The question was at which share of Zr replaced by Ti the lattice parameter a of ZrZnN2 (P3m1) reached 3.198 Å, within 0.010 Å. We answered it with PBEsol calculations in the unnamed code. The available settings were 0, 33.3, 66.7 and 100 %. No others could be used.

The search began at 0 %, which gave 3.262 Å.

The first run had used the setting at one end of the range. Its result was too high. Only settings on one side were left. The next was 66.7 %. It gave 3.126 Å.

From the last two runs, a straight line gave about 31 %. We took 33.3 %, the closest available. It gave 3.199 Å.

This was within the tolerance. The search stopped.

The runs were as follows, in order.

```
share replaced (%)  a (Å)
0                   3.262
66.7                3.126
33.3                3.199
```